For NiCu (P4/mmm), the question was at which thickness of a film with (110) faces its mean nearest-neighbour distance would equal 2.4416 Å, within 0.0020 Å. It was answered with PBEsol calculations run in VASP. The calculations could be set up only at the following settings: 3.5, 7, 10.5 and 14 Å.

A first run was made at 14 Å, giving 2.4467 Å.

The value from the first run, made at the edge of the available settings, was too high. This left settings on one side only. 7 Å came next and gave 2.4263 Å.

With the target between the values at 7 Å and 14 Å, the next setting was 10.5 Å, which gave 2.4415 Å.

The result matched the target of 2.4416 Å within the tolerance, and no further runs were made.